### Searching crystals that contain scandium for a target density

This page follows a search among 12 crystals that contain scandium for a density of 5.7 g/cm³, within 0.1 g/cm³. Each candidate gets its own PET-MAD-S 1.6+D3(BJ) calculation in UPET. We start from the mean atomic mass, already known for all candidates:

| candidate | structure | mean atomic mass (u) |
|---|---|---|
| ScBiSb2Te3Se3 | Pm | 111.72 |
| Sc2InN3 | P2_1/m | 41.13 |
| ScInN2 | P-4m2 | 46.95 |
| ScInN2 | R-3m | 46.95 |
| ScAl3N4 | Pm | 22.74 |
| ScGaN2 | P4/mmm | 35.67 |
| ScF3 | ReO3 type | 25.49 |
| Sc2Al2GaInN6 | C2 | 34.37 |
| ScTaO4 | P-4m2 | 48.32 |
| Sc2GaIn3N6 | Cm | 49.01 |
| Sc2Al2InN5 | R-3m | 32.87 |
| Y2ScInN4 | R-3m | 49.20 |

Among crystals that contain scandium, a higher mean atomic mass mostly goes with a higher density, according to earlier results. This guides which candidate we try.

For ScAl3N4, the first candidate, we get 3.4 g/cm³.

Too low, so we pick Y2ScInN4, with a higher mean atomic mass of 49.20 u, and get 6.2 g/cm³.

This is too high, so we move to a crystal with a lower mean atomic mass: Sc2InN3, with 41.13 u. It gives 5.9 g/cm³.

From the last two points, a straight line gave about 35.75 u for the mean atomic mass at the target. ScGaN2, with 35.67 u, was nearest among those left and gave 5.7 g/cm³.

The search therefore ends with this crystal as the one we are looking for.